Finding the share of Hf replaced by Zr at which Hf3WO8 (P-4m2) reaches a target density

The aim is the share of Hf replaced by Zr that brings the density of Hf3WO8 (P-4m2) to 10.27 g/cm³, within 0.20 g/cm³. Calculations with LDA in VASP answer this. Computations were restricted to 0, 33.3, 66.7 and 100 %.

We start at 66.7 %, which gives 9.01 g/cm³. This is too low, and one run does not show which way to go, so a second run is made at 33.3 %. It gives 10.24 g/cm³. This meets the target within tolerance, which ends the search.